Which of 11 crystals that contain nickel has a longitudinal speed of sound of 5.36 km/s, within 0.08 km/s? To answer this, candidates are calculated one after another with PBE in SIESTA 5.4.2.

For every candidate, the mean atomic mass is known beforehand, as shown below.

| candidate | structure | mean atomic mass (u) |
|---|---|---|
| HfNiGe | half-Heusler | 103 |
| NiPtW2 | Pmmm | 155 |
| NiMoSi | half-Heusler | 61 |
| ZrNiSn | half-Heusler | 90 |
| Cd3Ni | Cu3Au type | 99 |
| NiO | R-3m | 37 |
| Ni5Si3 | Cmmm | 47 |
| NiPt3 | Cu3Au type | 161 |
| FeNi3 | Cu3Au type | 58 |
| AlNi | CsCl type | 43 |
| NiPtSiGe | Pmn2_1 | 89 |

For crystals that contain nickel, earlier results show that a higher mean atomic mass mostly goes with a lower longitudinal speed of sound, and the choice of candidates followed this trend.

NiPt3 is calculated first, with a result of 4.50 km/s.

The value lies below the target. The next candidate, HfNiGe, has a lower mean atomic mass of 103 u and gives 5.38 km/s.

The result matches the target of 5.36 km/s within the tolerance, so this crystal is the one sought.